Which pressure gives ZnCd2S3 (Imm2) a volume per atom of 22.718 Å³, within 0.100 Å³? This is found by calculation, with Stillinger-Weber in LAMMPS. No setting other than 0, 1.5, 3 and 6 GPa can be run.

The first run, at 1.5 GPa, gives 22.519 Å³. So far the result is too low. It is known that pressure lowers the volume per atom. The search therefore moves to 0 GPa, which gives 23.012 Å³. The search ends without a match. 0 GPa and 1.5 GPa are neighbours among the available settings, and their results bracket 22.718 Å³, yet both fall outside the tolerance. The closer one is 1.5 GPa, with 22.519 Å³. Linear interpolation puts the target at about 0.9 GPa.